The target is a Young's modulus of 36.09 GPa, within 1.00 GPa. There are 9 crystals that contain cadmium to choose from. Each is calculated in turn with PET-OMat-S+D3(BJ) in UPET.

We start from known values of the mean nearest-neighbour distance. Earlier calculations give them for all candidates, as listed below.

```
candidate      structure  mean nearest-neighbour distance (Å)
ZnCdHgTe3           P3m1                                 2.74
Zn2Cd2Se3S          Fmm2                                 2.44
V2Cd2O7            Fd-3m                                 1.96
MnCdCu4Si2Se8         Pm                                 2.35
Cd2TeS             P-4m2                                 2.63
CdHgCl4             C2/m                                 2.67
Cd4HgTeSe4            Cm                                 2.67
MgCdSe2              R3m                                 2.59
CdSCl             P2_1/m                                 2.51
```

Earlier results for crystals that contain cadmium show a trend. Those with a larger mean nearest-neighbour distance mostly have a lower Young's modulus. We use this to guide the choice.

The first candidate is MnCdCu4Si2Se8. Its Young's modulus comes out at 62.94 GPa.

The value exceeds the target. CdSCl, whose mean nearest-neighbour distance is larger at 2.51 Å, is calculated next. It gives 39.48 GPa.

By a linear estimate, the target needs a mean nearest-neighbour distance of about 2.53 Å. Among the remaining crystals, MgCdSe2 is closest at 2.59 Å. Its result is 39.94 GPa.

The result for MgCdSe2 went the wrong way. The mean nearest-neighbour distance is clearly not the only factor. The search goes on. Since the value is too high, we move to a larger mean nearest-neighbour distance. The candidate is Cd2TeS (2.63 Å), which gives 36.37 GPa.

This matches the target of 36.09 GPa. The search stops with this crystal.